We search among 12 crystals that contain germanium for a crystal with a mean nearest-neighbour distance of 2.84 Å, within 0.03 Å. We calculate the mean nearest-neighbour distance for one candidate at a time with MS2 in VASP 6.6.1. For every candidate, the mean atomic mass is already known and appears in the table below.

```
candidate      structure  mean atomic mass (u)
Si3Ge5              P3m1                  55.9
Ge4Sn              I-4m2                  81.8
Pd2SiGe             P4mm                  78.4
Ge5Sn3              P3m1                  89.9
Ca3GeN             Pm-3m                  41.4
SiGe7               Pmm2                  67.1
Ta2W2Si3Ge          Pmm2                 110.8
Hf2SiGeO8          I-4m2                  48.8
Ba2HfGeO6         P4/mmm                  62.2
Hg2Ge       antifluorite                 157.9
Si3Ge5Sn2          I-4m2                  68.5
SiGeO4              Cmmm                  27.5
```

For crystals that contain germanium, a higher mean atomic mass mostly goes with a larger mean nearest-neighbour distance in earlier results. We use this trend to choose the next candidate.

The first candidate is SiGeO4, whose mean nearest-neighbour distance comes out at 1.81 Å.

A higher mean atomic mass should raise the result, so we calculate Hg2Ge, with 157.9 u, and find 2.84 Å.

Hg2Ge meets the target with 2.84 Å, after two runs.